# Mean nearest-neighbour distance of TaNb3Bi4 (Pmm2) as a function of pressure, and where it meets the target

Using PBE in VASP 6.6.1, I looked for the pressure that brings the mean nearest-neighbour distance of TaNb3Bi4 (Pmm2) to 2.8756 Å, to within 0.0020 Å. I should say that runs are possible at 0, 1.5, 3 and 6 GPa and at nothing in between.

The first run was at 6 GPa, with a result of 2.8464 Å.
Up to now the value is too low. It is known that pressure usually brings the atoms closer together. Following that, the search moves on to 3 GPa, where the result is 2.8658 Å.
A straight line through the last two runs reaches the target at about 1.5 GPa. The nearest setting available is 1.5 GPa, which gave 2.8764 Å.
This result is close enough to 2.8756 Å, so no further runs are needed. The search took three runs in total.